Among 12 films with (100) faces, I searched for one with a work function of 3.944 eV, to within 0.050 eV, calculating candidates one by one with PBEsol in GPAW 26.7.0.

Earlier calculations give the following mean nearest-neighbour distance for the candidates:

```
candidate       crystal structure    film  mean nearest-neighbour distance (Å)
NbW(100)                     Cmmm   4.8 Å                                2.653
CuW(100)                   P4/nmm   7.9 Å                                2.499
Ta2Nb3WC6(100)               C2/m   4.7 Å                                2.150
NiPtSiGe(100)              Pmn2_1   5.3 Å                                2.328
SrPtGe3(100)                 I4mm   6.7 Å                                2.627
Si3Ge2C(100)                 Imm2   5.4 Å                                2.057
GaSn2Pb2(100)                P2/c  18.3 Å                                2.901
RuWO4(100)                   Cmmm  13.5 Å                                1.905
ScAu2(100)                 I4/mmm   5.3 Å                                2.792
Sr4BiSb(100)                 I4mm  10.0 Å                                3.321
Nb2WMo2(100)                 C2/m  13.0 Å                                2.656
MgPb(100)                    Pmma  10.7 Å                                3.141
```

In earlier results for films with (100) faces, the mean nearest-neighbour distance and the work function mostly move in opposite directions, with a larger mean nearest-neighbour distance usually meaning a smaller work function. This guides my choice.

I start with Sr4BiSb(100), which gives 2.450 eV. Too low, so I move to a smaller mean nearest-neighbour distance and pick CuW(100) (2.499 Å). The result is 4.118 eV. Going by a straight line through the last two results, the target lies near a mean nearest-neighbour distance of 2.585 Å. The closest remaining candidate is SrPtGe3(100), at 2.627 Å, which gives 3.973 eV. That matches the target of 3.944 eV, so the search ends here after three runs.